# Picking a crystal by its volume per atom from crystals of three elements

Among 13 crystals of three elements, which one has a volume per atom of 32.2 Å³, within 0.7 Å³? I find out with PBEsol calculations in SIESTA, one crystal at a time.

The mean atomic mass of each candidate is already known and listed below.

```
candidate	mean atomic mass (u)
Ca3SnSe4 (Pm-3m)	69.35
PdPt3Ge4 (Pm)	122.77
LiMgSn (half-Heusler)	49.98
Hf3NbS8 (I-42m)	73.74
In5Sb3As2 (I-4m2)	108.92
Ga2InN3 (P3m1)	49.38
Pt4SeS3 (Pm-3m)	119.43
TiSiO4 (Cmmm)	23.32
Co2NiCu (Pmm2)	60.03
In3SbP2 (P3m1)	88.03
MoS2O9 (P4/mmm)	25.34
Ni2Cu3Ag (Pm)	69.32
ZnSnO3 (R-3)	46.42
```

Earlier results for crystals of three elements show that those with a higher mean atomic mass mostly have a larger volume per atom. I use this to choose the next candidate.

Starting with Ca3SnSe4, I find 25.9 Å³.

Too low. The next candidate should have a higher mean atomic mass, so I pick In3SbP2 (88.03 u), which gives 28.7 Å³.

The last two results, joined by a straight line, point to a mean atomic mass of about 111.38 u. I pick In5Sb3As2, the nearest remaining candidate with 108.92 u, which gives 32.5 Å³.

So this crystal is the one I wanted, and I stop here.